### A worked example: strain along [11-20] under uniaxial stress and the density of NdIr3B2 (P6/mmm)

Here we search for one setting. What strain along [11-20] under uniaxial stress brings the density of NdIr3B2 (P6/mmm) to 14.76 g/cm³? We accept any result within 0.01 g/cm³. The runs use MACE with MACE-MPA-0. The available settings are -2.4, -1.2, 0, +1.2 and +2.4 %. No values in between can be computed here.

We start at 0 %. The result is 14.83 g/cm³. Physics tells us that stretching a crystal usually lowers its density. The value is too high, so we step to +1.2 %. The result is 14.76 g/cm³. The result lies within the tolerance. The search is over after two runs.